Among 13 crystals that contain fluorine, the one with a Young's modulus of 51.0 GPa, within 4.0 GPa, is sought. The Young's modulus is calculated with PET-MAD-S 1.6 in UPET for one candidate at a time. For each candidate, the volume per atom obtained in earlier calculations is shown below.

| candidate | volume per atom (Å³) |
|---|---|
| Ba4ClF7 (Pm) | 20.56 |
| Ca3PF3 (Pm-3m) | 21.00 |
| Bi2Cl5F (I4/mmm) | 36.07 |
| SrCa2F6 (I4/mmm) | 14.39 |
| SrCa2F6 (P-3m1) | 14.41 |
| Na2ClF (P4/mmm) | 17.85 |
| MgAgF3 (cubic perovskite) | 11.91 |
| CsPbIF2 (Pmmm) | 31.31 |
| RbMg2TlF6 (P4/mmm) | 13.43 |
| CsKMg2F6 (Fm-3m) | 13.76 |
| Ba4HCl4F3 (I-42m) | 23.44 |
| LuYF6 (P2/m) | 14.19 |
| LiTlGeF6 (F-43m) | 14.22 |

The choice of candidates is guided by earlier results for crystals that contain fluorine, in which a larger volume per atom mostly goes with a lower Young's modulus.

The calculation of CsKMg2F6 is carried out first and gives 115.2 GPa.

This result is above the target, so a crystal with a larger volume per atom is taken next: Ca3PF3, whose volume per atom is 21.00 Å³. It gives 86.1 GPa.

From the last two results, a linear estimate points to a volume per atom of roughly 29.73 Å³. Among those left, CsPbIF2 is closest with 31.31 Å³. It returns 15.1 GPa.

A linear estimate from the last two results places the target near a volume per atom of 26.10 Å³. The closest remaining candidate is Ba4HCl4F3, at 23.44 Å³, which yields 48.5 GPa.

This crystal is therefore accepted as the one looked for, and the search is concluded.